### Target minimum direct gap among crystals that contain nickel

Which of 13 crystals that contain nickel has a minimum direct gap of 2.5 eV, within 0.1 eV? Candidates are calculated one at a time with HSE06 in VASP. Crystal structures come from a prior relaxation with PBEsol. The mean atomic mass of each candidate is already known:

| candidate | structure | mean atomic mass (u) |
|---|---|---|
| NiO | P4_2/mmc | 37 |
| Cs4NiPdBi4 | C2/m | 153 |
| Sr2NiTeO6 | C2/m | 46 |
| ScNiP | half-Heusler | 45 |
| Ba2NiPtO6 | P3m1 | 62 |
| Sr2NiPtO6 | P-3m1 | 53 |
| BaNiO3 | P6_3mc | 49 |
| ZrNiSn | half-Heusler | 90 |
| CsKNiF6 | F-43m | 38 |
| Mg2Ni3O8 | P6_3mc | 27 |
| Na2NiO2 | P2_1/m | 27 |
| TiNiGe | half-Heusler | 60 |
| Cs4NiPdAs4 | C2/m | 100 |

In earlier results on crystals that contain nickel, mean atomic masses and minimum direct gaps mostly move in opposite directions, a higher mean atomic mass going with a smaller minimum direct gap. The search relies on this. The first candidate is CsKNiF6, with a minimum direct gap of 4.4 eV. Next, with a higher mean atomic mass: ZrNiSn (90 u), giving 1.2 eV. From a straight line through the last two runs, the target lies near a mean atomic mass of 69 u. Ba2NiPtO6 (62 u) is nearest among the rest and gives 2.4 eV. This crystal is the match, found after three runs.